TaWSi4 (Cmmm): strain along [001] under uniaxial stress for a specified volume per atom

Goal: a volume per atom of 13.77 Å³ for TaWSi4 (Cmmm), within 0.01 Å³, set by strain along [001] under uniaxial stress. All runs are r2SCAN calculations in the unnamed code. Runs are possible only at -2.25, -1.5, -0.75 and 0 %.

The search begins at -0.75 %, with a result of 13.85 Å³.

The current value is too high, and stretching a crystal usually gives it more volume. The search therefore moves to -1.5 %. The result there is 13.77 Å³. At -1.5 %, with 13.77 Å³, the target of 13.77 Å³ is met. The search took two runs.